**Finding the biaxial strain in the (11-20) plane that sets the in-plane stress of InBSb2 (P3m1)**

We look for the biaxial strain in the (11-20) plane that brings the in-plane stress of InBSb2 (P3m1) to 1.234 GPa. A deviation of 0.200 GPa is allowed. The method is PBEsol, in VASP. Runs are possible only at -1.6, -0.8, +0.8 and +1.6 %.

Start at −1.6 %. The result is −1.397 GPa. The result is too low. Recall that more stretching needs more tensile stress. We therefore try −0.8 % and get −0.716 GPa.

Draw a straight line through the last two results. It meets the target near +1.49 %. So the next run is at +1.6 %, which gives 1.625 GPa. The target lies between the results at −0.8 % and +1.6 %. So the next run is at +0.8 %, between them. It gives 0.807 GPa. The results for +0.8 % and +1.6 % bracket 1.234 GPa. Both miss the tolerance. We report +1.6 % as the closest, with 1.625 GPa. A straight line through the two results gives about +1.22 % for the target.